At which strain along [001] under uniaxial stress does the transverse strain of Al3Ga5N8 (Cm) come to -0.26 %, within 0.06 %? Calculations with PBEsol, run in VASP, are used to find out. The settings open to calculation are limited to -2, -1, +1 and +2 %.

The search begins at +2 %, which gives -0.55 %. At this stage the result is too low. It is known that a crystal that is stretched in one direction usually shrinks across it, so the search moved to -1 %, which gave 0.28 %. On a linear estimate from the two latest runs, the target lies near +1.0 %. The nearest setting is +1 %, giving -0.28 %. This meets the target within the tolerance, so the search is complete after three runs.